Screening cadmium-doped crystals for a target change in volume per atom

Goal: a change in volume per atom of -1.20 %, within 0.20 %, among 17 cadmium-doped crystals. Candidates are run singly with r2SCAN+rVV10 in the unnamed plane-wave code. The candidates and their distances to the site's neighbours, from earlier calculations:

| candidate | crystal structure | defect | mean distance to neighbours (Å) |
|---|---|---|---|
| Ge2Sb2Te5 | P-3m1 | Cd-doped, cell of 36 atoms | 2.8210 |
| PbTe | rock salt | Cd-doped, cell of 32 atoms | 3.1217 |
| Y2ZnNiO6 | R-3 | Cd-doped, cell of 40 atoms | 2.1974 |
| InAlN2 | P3m1 | Cd-doped, +1.5% biaxial strain in the (0001) plane, cell of 36 atoms | 2.2024 |
| AgInTe2 | I-42d | Cd-doped, cell of 32 atoms | 2.8075 |
| MgZnGeSnO6 | R3 | Cd-doped, cell of 40 atoms | 2.1380 |
| GaSb | zinc blende | Cd-doped, cell of 54 atoms | 2.7316 |
| Cu3PSe4 | Pmn2_1 | Cd-doped, cell of 32 atoms | 2.6461 |
| Fe | fcc | Cd-doped, cell of 27 atoms | 2.6203 |
| SiTe2 | CdI2 type | Cd-doped, cell of 27 atoms | 2.8919 |
| Cu2ZnSnSe4 | I-4 | Cd-doped, cell of 32 atoms | 2.6081 |
| Ge2Sb4Te7Se | Cm | Cd-doped, cell of 28 atoms | 3.0053 |
| ZrZn2 | cubic Laves | Cd-doped, cell of 24 atoms | 2.6543 |
| MgSe | zinc blende | Cd-doped, cell of 54 atoms | 2.6397 |
| Ta2Si | I4/mcm | Cd-doped, cell of 24 atoms | 3.0355 |
| SrTiO3 | I4/mcm | Cd-doped, cell of 40 atoms | 2.1198 |
| Mg2GeO4 | spinel | Cd-doped, cell of 56 atoms | 2.2205 |

For cadmium-doped crystals, earlier results link a larger distance to the site's neighbours to a smaller change in volume per atom in most cases. This trend guides which candidate comes next. Cd-doped Y2ZnNiO6 is calculated first and gives 3.63 %. To bring the value down, Cd-doped PbTe (distance to the site's neighbours 3.1217 Å, so larger) is tried: -1.17 %. That meets the target within the tolerance. This crystal is the one sought, and the search ends here.